Sought: a crystal, out of 10 crystals of space group Fm-3m, whose elastic constant C11 is within 10.0 GPa of 296.3 GPa. Method: r2SCAN. Program: the unnamed code. One candidate per run.

The candidates and their formation energy, taken from earlier calculations:

| candidate | formation energy (eV/atom) |
|---|---|
| Cs2NaMoF6 | −2.9489 |
| Sr2ZrPbO6 | −2.6948 |
| Zn6SnO8 | −1.5418 |
| Sr2HfPbO6 | −2.7221 |
| K2InAgCl6 | −1.5956 |
| AcLa7 | 0.0057 |
| Ca6SiGeN2 | −0.8090 |
| BaSrTi2O6 | −3.4230 |
| Ba2AlOsSe6 | −0.9423 |
| Ca6SiBiN2 | −0.9759 |

The selection uses a trend seen in earlier results for crystals of space group Fm-3m: a higher formation energy mostly comes with a lower elastic constant C11.

1. BaSrTi2O6 is taken first. Result: 332.1 GPa.
2. The value is above the target. The next candidate, Sr2HfPbO6, has a higher formation energy (−2.7221 eV/atom) and gives 293.4 GPa.

This crystal satisfies the tolerance for the target value 296.3 GPa, which ends the search after two runs.